The aim is to find the strain along [11-20] under uniaxial stress that brings the volume per atom of Sr2Au2AsP (P-6m2) to 23.567 Å³, within 0.020 Å³. Each run is a PBEsol calculation in VASP. For reference, the available settings are -1.2, 0, +1.2 and +2.4 %, and no others.

Starting at 0 %, the calculation gives 23.323 Å³.

So far the result is too low, and stretching a crystal usually gives it more volume. The search therefore continues with +1.2 %, and the value becomes 23.442 Å³.

The last two points define a straight line that meets the target at about +2.5 %. At +2.4 %, the closest available setting, the value is 23.570 Å³.

With this, the target of 23.567 Å³ is reached within the tolerance, and no further runs are needed.

For reference, the runs above are collected below in the order they were made.

```
strain (%)  volume per atom (Å³)
0                         23.323
1.2                       23.442
2.4                       23.570
```